### Finding the biaxial strain in the (0001) plane that gives FeCo (WC type) the wanted Fermi velocity

Which biaxial strain in the (0001) plane gives FeCo (WC type) a Fermi velocity of 2.323 ×10⁵ m/s, within 0.009 ×10⁵ m/s? Calculations with PBE in FLEUR MaX-R8.1 settle this. We pick the answer from -1.5, -1, -0.5 and 0 %, because those are the only settings we can run.

At -1.5 %, the first calculation yields 2.442 ×10⁵ m/s.
Our first run sits at an extreme setting, and its value comes out too high. Only settings on one side remain, so we try -1 % next, which gives 2.390 ×10⁵ m/s.
Fitting a straight line to the last two runs puts the target near -0.36 %. We take -0.5 %, the closest setting, which yields 2.329 ×10⁵ m/s.
That is within the tolerance, so no further runs are needed.